## Finding the pressure that gives Zr2HfSiC4 (P3m1) its target lattice parameter c

At which pressure does the lattice parameter c of Zr2HfSiC4 (P3m1) hit 11.5380 Å, within 0.0200 Å? We find out by running SevenNet-l3i5 calculations in SevenNet 0.13.0. We can run the calculations at 0, 2.5, 5 and 10 GPa and at no other settings.

At 0 GPa, the first result is 11.6555 Å. So far the result is too high. We know that pressure usually shortens the lattice parameters, so that points to 2.5 GPa as the next setting. It gives 11.6117 Å. A straight line through the last two runs reaches the target at about 6.7 GPa. The nearest available setting is 5 GPa, which gives 11.5682 Å. We are heading the right way, just not far enough yet. At 10 GPa the result is 11.4879 Å. Neither 5 GPa nor 10 GPa gets within the tolerance, although the target of 11.5380 Å lies between their results. The closer of the two is 5 GPa (11.5682 Å). Drawing a straight line between them, the target would be reached at roughly 6.9 GPa.